We search 14 crystals that contain tantalum for one whose band gap equals 3.6 eV within 0.2 eV. Each candidate in turn gets a calculation with HSE06 in VASP. We use crystal structures that r2SCAN relaxed beforehand. The table below lists the mean atomic mass of each candidate, which is already known:

| candidate | structure | mean atomic mass (u) |
|---|---|---|
| TaWSiC | R3m | 101 |
| TaMoC2 | P4/mmm | 75 |
| BaTa2Bi2O9 | I4/mmm | 76 |
| Ba4Ta2O9 | P6_3/m | 70 |
| La2TaAlO7 | Cmmm | 54 |
| Y3Sc3Ta2O14 | C2 | 45 |
| Ta2PbBi2O9 | I4/mmm | 81 |
| TaAlPb2O6 | P4/mmm | 72 |
| TaZn2N3 | Cmc2_1 | 59 |
| Ta2Se5 | Cmmm | 108 |
| TaGaPt | half-Heusler | 149 |
| YTaO4 | Cmmm | 56 |
| TaInPt | half-Heusler | 164 |
| Sr3Ta2O8 | R-3m | 58 |

Among crystals that contain tantalum, a higher mean atomic mass mostly goes with a smaller band gap, as earlier results show. The search uses this to choose its candidates.

The first candidate, TaInPt, gives 1.5 eV.

Since the value is too low, we choose Ta2Se5, with a lower mean atomic mass of 108 u. The calculation gives 0.0 eV.

The value for Ta2Se5 moves the wrong way. Clearly the mean atomic mass is not all that counts. A lower mean atomic mass should raise the value, so we try Y3Sc3Ta2O14 (45 u) and find 5.1 eV.

From a straight line through the last two results, the target corresponds to a mean atomic mass of about 64 u. Of the crystals left, TaZn2N3 (59 u) fits best and returns 3.5 eV.

This value meets the target of 3.6 eV, so the search has found its crystal.